### The pressure at which TeI2 (rutile) reaches a given lattice parameter a

Goal: the pressure where TeI2 (rutile)'s lattice parameter a comes to 8.1310 Å, within 0.0200 Å. Calculations are done with PBE+D3(BJ) in GPAW. The available settings are 0, 0.5, 1 and 2 GPa, and no others.

We begin at 1 GPa and get 8.0370 Å. At this point the value is too low. The next setting follows from a known fact: pressure usually shortens the lattice parameters. So we take 0 GPa. This gives 8.2646 Å. Draw a straight line through the last two results. It meets the target near 0.59 GPa. So the next run is at 0.5 GPa, which gives 8.1315 Å. This meets the target 8.1310 Å. No further runs are needed.

Here are all the runs, in the order in which they were made.

| pressure (GPa) | a (Å) |
|---|---|
| 1 | 8.0370 |
| 0 | 8.2646 |
| 0.5 | 8.1315 |